# Finding the strain along a shortest lattice vector under uniaxial stress at which MoSe2 (single layer) reaches a target electron affinity

Target: an electron affinity of 3.87 eV (tolerance 0.01 eV) for MoSe2 (single layer), to be reached by adjusting the strain along a shortest lattice vector under uniaxial stress. Method PBE, code GPAW. No settings other than -0.5, 0, +0.5 and +1 % can be run.

A first calculation at 0 % yields 3.89 eV.

This is above the target. One run does not show which way to go, so a second run is made at -0.5 %. It gives 3.86 eV. This is within the tolerance, and the search ends after two runs.